The question was which of 9 crystals of space group F-43m that contain selenium had a lattice parameter a of 10.75 Å, within 0.10 Å. The lattice parameter a was calculated for one candidate at a time with PBEsol in Quantum ESPRESSO.

The mean atomic mass of each candidate was already known and is listed in the following table.

| candidate | mean atomic mass (u) |
|---|---|
| InBSeF4 | 40.08 |
| MgSc4CdSe8 | 67.74 |
| MgSc4ZnSe8 | 64.38 |
| MnAl4HgSe8 | 71.09 |
| MgSc4MnSe8 | 63.63 |
| Zr4CuAuSe8 | 89.80 |
| SrSeO4 | 38.43 |
| CaSeO4 | 30.51 |
| BaSeO4 | 46.72 |

Previous results for crystals of space group F-43m that contain selenium indicated that the mean atomic mass and the lattice parameter a mostly rose together, with a higher mean atomic mass usually meaning a larger lattice parameter a. This informed the selection.

The calculation for Zr4CuAuSe8, the first candidate, gave 10.91 Å. The result was too high. A candidate with a lower mean atomic mass was therefore chosen, MnAl4HgSe8 at 71.09 u, and it gave 10.73 Å. It was thus the crystal the search had aimed at, and no further candidates were examined.